Calculations with Quantum ESPRESSO 7.5 at the PBEsol level were used to find the pressure for which the phonon-limited hole mobility at 300 K of ZnTe (zinc blende) lies within 2.0 cm²/(V s) of 191.7 cm²/(V s). Mobilities combine HSE06 bands (VASP) with GGA electron–phonon couplings (Quantum ESPRESSO). Only a fixed set of settings could be run, namely 0, 0.5, 1, 1.5 and 2 GPa.

I began at 0 GPa, which gave 168.5 cm²/(V s). At the extreme setting used first, the result came out too low. This left settings on one side only, and the following run, at 1 GPa, gave 185.7 cm²/(V s). According to a linear estimate, the target lies at about 1.35 GPa. The run at 1.5 GPa, as close to this as the settings allow, gave 192.5 cm²/(V s). Since this value lies within the tolerance, no further runs were needed, and the search took three runs in total.

The table below collects each of these runs in chronological order.

```
pressure (GPa),hole mobility at 300 K (cm²/(V s))
0,168.5
1,185.7
1.5,192.5
```